Searching crystals of space group I4_1/amd that contain oxygen for a target band gap

Goal: find which of 8 crystals of space group I4_1/amd that contain oxygen comes to a band gap of 4.53 eV, within 0.10 eV. I ran LDA in GPAW, one candidate after another. All structures come from an earlier relaxation with r2SCAN. This table gives the mean atomic mass of each candidate, known before the search.

| candidate | mean atomic mass (u) |
|---|---|
| MgZnO2 | 30.4 |
| CaZnO2 | 34.4 |
| BaAu2O2 | 112.7 |
| BaAg2O2 | 77.0 |
| ScPO4 | 23.3 |
| IrO2 | 74.7 |
| BaCu2O2 | 59.3 |
| HfO2 | 70.2 |

For crystals of space group I4_1/amd that contain oxygen, earlier results point to a pattern: a higher mean atomic mass usually comes with a smaller band gap. That is what I went by here.

1. I began with BaAg2O2 and got 1.76 eV.
2. That is too low, so next is a crystal with a lower mean atomic mass: ScPO4, with 23.3 u. It gives 4.50 eV.

This crystal is the match, and the search is finished after two runs.